# Searching crystals of three elements for a given density

Here's the question. We have 12 crystals of three elements. Which one has a density of 2.913 g/cm³, within 0.100 g/cm³? We calculate the density with PET-MAD-S 1.6 in UPET, one candidate at a time. What we know going in is the mean atomic mass of every candidate:

| candidate | structure | mean atomic mass (u) |
|---|---|---|
| Zr3CN2 | P-3m1 | 52 |
| MgAu4S6 | R-3m | 91 |
| AlIn3N4 | P3m1 | 53 |
| ZrZnP | P-62m | 63 |
| Zn3TeC | Pmmm | 67 |
| MgCu2Se2 | P-4m2 | 62 |
| AlAgS2 | Pm | 50 |
| Zr3HfSi8 | Pm | 56 |
| KMgAs | P4/nmm | 46 |
| Cu3AsS4 | I-42m | 49 |
| Zn5Te2Se3 | Imm2 | 82 |
| LaTeF | P4/nmm | 95 |

In crystals of three elements, earlier results link the two. A higher mean atomic mass mostly means a higher density. We let that steer the choice.

The first run is Zr3CN2, and it gives 6.955 g/cm³. The value is too high, so we move to a lower mean atomic mass. We take KMgAs (46 u) and get 2.862 g/cm³. That is close enough to 2.913 g/cm³. We are done after two runs.